## Finding the biaxial strain in the (001) plane that gives GaAlN2 (P4/mmm) the density we want

At which biaxial strain in the (001) plane does GaAlN2 (P4/mmm) reach a density of 5.94 g/cm³, within 0.01 g/cm³? I worked this out with PBEsol calculations in VASP 6.6.1. The setup allows runs at -1.6, -0.8, 0, +0.8 and +1.6 %, but not at any other setting.

The run at +1.6 % came first, with 5.73 g/cm³. With the current value too low, and given that stretching a crystal usually lowers its density, the sensible next step was +0.8 %. It produced 5.78 g/cm³. From a linear estimate through the last two runs, the target should be at about -1.76 %. At -1.6 %, the nearest available setting, the result was 5.94 g/cm³. Since that falls inside the tolerance, no further runs were needed. In total it took three runs.

I have put every run mentioned above into the table below, listed in the order they were carried out.

```
strain (%),density (g/cm³)
1.6,5.73
0.8,5.78
-1.6,5.94
```